**Screening crystals that contain tin by mean nearest-neighbour distance**

Among 11 crystals that contain tin, the target is a mean nearest-neighbour distance of 2.609 Å to within 0.030 Å. Calculations use vdW-DF-cx in SIESTA and treat one candidate at a time. Already available is the mean atomic mass of every candidate, as shown below.

| candidate | mean atomic mass (u) |
|---|---|
| HfSnC2 (P-4m2) | 80.3 |
| Ge2Sn2Se7S (Cm) | 80.6 |
| Ni3Ag3Sn2 (P4mm) | 92.1 |
| Sc2GeSnO7 (Cm) | 35.7 |
| AuSn2Sb (P-3m1) | 139.0 |
| ZnSnS2 (P4mm) | 62.1 |
| InAuSn2 (P-3m1) | 137.3 |
| TiSnS4 (P2/m) | 49.1 |
| SnS2 (CdI2 type) | 60.9 |
| BeSnS2 (P4mm) | 48.0 |
| SnS (Pnma) | 75.4 |

Within crystals that contain tin, earlier results link a higher mean atomic mass to a larger mean nearest-neighbour distance in most cases. Candidates are chosen with this in mind.

First, HfSnC2 is calculated. Its mean nearest-neighbour distance is 2.180 Å. That is too low, so a crystal with a higher mean atomic mass comes next: InAuSn2, with a mean atomic mass of 137.3 u. It gives 2.898 Å. Since the value is above the target, the next candidate has a lower mean atomic mass: Ni3Ag3Sn2 at 92.1 u, giving 2.667 Å. The last two results, on a straight line, place the target near a mean atomic mass of 80.8 u. We take Ge2Sn2Se7S, the closest of the rest at 80.6 u, and obtain 2.613 Å. This value matches the target of 2.609 Å within the tolerance, so the search ends with this crystal.